**Exercise: adjusting the biaxial strain in the (0001) plane to set the volume per atom of InAlSb2 (R3m)**

For InAlSb2 (R3m), which biaxial strain in the (0001) plane gives a volume per atom of 31.86 Å³, to within 0.05 Å³? Calculations with PBEsol, run in VASP 6.6.1, will tell us. Calculations can only be run at the following settings: -0.75, 0, +0.75 and +1.5 %.

The first calculation is made at +1.5 % and gives 32.56 Å³.

The current value is too high, and stretching a crystal usually gives it more volume. This points towards +0.75 %, where the result is 32.22 Å³.

A straight line through the last two runs reaches the target at about -0.04 %. The nearest available setting is 0 %, which gives 31.88 Å³.

As this falls within the tolerance, we stop the search, having made three runs in total.